We look among 12 point defects in crystals that contain arsenic for one with a change in volume per atom of −1.45 %, within 0.10 %. The change in volume per atom is calculated for one candidate at a time, with r2SCAN in VASP 6.6.1.

The distance to the site's neighbours of the candidates, from earlier calculations, is listed below.

```
candidate   crystal structure                      defect  mean distance to neighbours (Å)
Al6Sb3As2P               P3m1  Si-doped, cell of 48 atoms                           2.4205
AlGa4As5                  I-4  Be-doped, cell of 40 atoms                           2.2855
AlInSbAs                  R3m  Zn-doped, cell of 28 atoms                           2.5797
CdAs2                  I4_122  Al-doped, cell of 24 atoms                           2.5831
AlGa3SbAs3               Amm2  Hg-doped, cell of 32 atoms                           2.6406
SrPd2As2               I4/mmm  Ba-doped, cell of 25 atoms                           3.4119
Ga2AsP                  P-4m2                      25% Hg                           2.5886
Ga6SbAs5                 P3m1  Cd-doped, cell of 36 atoms                           2.6011
Al2GaSb2As               Imm2  Sn-doped, cell of 30 atoms                           2.7806
Ga3In2As5                 R3m  Pb-doped, cell of 30 atoms                           2.7278
B3As2P                   Imm2  Ge-doped, cell of 30 atoms                           2.0755
Ga2In2AsP3               Cmm2  Te-doped, cell of 32 atoms                           2.7697
```

In earlier results for point defects in crystals that contain arsenic, a larger change in volume per atom mostly comes with a larger distance to the site's neighbours. Candidates are chosen with this in mind.

For Al-doped CdAs2, the first candidate, the change in volume per atom is −1.14 %. This is too high, so a crystal with a smaller distance to the site's neighbours is next: Zn-doped AlInSbAs, with 2.5797 Å. It gives −0.37 %. For Zn-doped AlInSbAs, the value went the wrong way. The distance to the site's neighbours alone does not decide the result. We continue. Since the value is too high, we try Si-doped Al6Sb3As2P. Its distance to the site's neighbours of 2.4205 Å is smaller. The result is −1.26 %. A linear estimate from the last two results points to a distance to the site's neighbours near 2.3865 Å. The closest remaining candidate is Be-doped AlGa4As5 (2.2855 Å). Its result is −1.44 %. The result is close enough to −1.45 %, so this is the crystal looked for.